To find the pressure that gives In2SeS (P-6m2) a lattice parameter a of 3.9189 Å (within 0.0020 Å), we ran a series of PBE+D3(BJ) calculations in VASP 6.6.1. Keep in mind that the calculations are available at 0, 0.5, 1 and 1.5 GPa and at no other settings.

Starting at 0 GPa, we obtain 3.9597 Å. At this point the result is too high. It is known that pressure usually shortens the lattice parameters. Following that, the next run uses 0.5 GPa, and the value there is 3.9455 Å. The last two runs suggest, by a straight line, a setting of about 1.44 GPa. At 1.5 GPa, the closest available, the result is 3.9186 Å. That meets the target within the tolerance, which ends the search after three runs.